**Locating a crystal with a set Young's modulus among crystals of space group Pmm2 that contain phosphorus**

The Young's modulus of 12 crystals of space group Pmm2 that contain phosphorus is calculated one candidate at a time, with PBEsol in VASP, until one reaches 104.1 GPa within 2.0 GPa.

Earlier calculations give the formation energy for each candidate, as follows.

| candidate | formation energy (eV/atom) |
|---|---|
| In3BAs2P2 | −0.002 |
| Ga4Sb3P | −0.156 |
| In4Sb3P | −0.084 |
| AlIn5As4P2 | −0.233 |
| Al2In2As3P | −0.321 |
| Al4Sb3P | −0.190 |
| AlIn5As2P4 | −0.245 |
| Al3BAsP3 | −0.296 |
| Ga4SbAs2P | −0.260 |
| In4As3P | −0.192 |
| AlGaPN | −0.524 |
| Al4Sb2AsP | −0.256 |

For crystals of space group Pmm2 that contain phosphorus, earlier results link a higher formation energy to a lower Young's modulus in most cases. The choice follows this rule.

First candidate: Al4Sb3P. Its Young's modulus comes out as 81.2 GPa. The result lies below the target, so Al3BAsP3 is tried next, as its formation energy is lower (−0.296 eV/atom). It gives 129.8 GPa. The last two results, joined by a straight line, suggest a formation energy of about −0.240 eV/atom. The nearest candidate still available is AlIn5As2P4 at −0.245 eV/atom. It gives 83.6 GPa. Drawing a straight line through the two most recent results points to a formation energy of roughly −0.268 eV/atom. Among the candidates left, Ga4SbAs2P lies closest, at −0.260 eV/atom, and its calculation returned 103.7 GPa. This is within the tolerance, and the search stops at this crystal after four runs.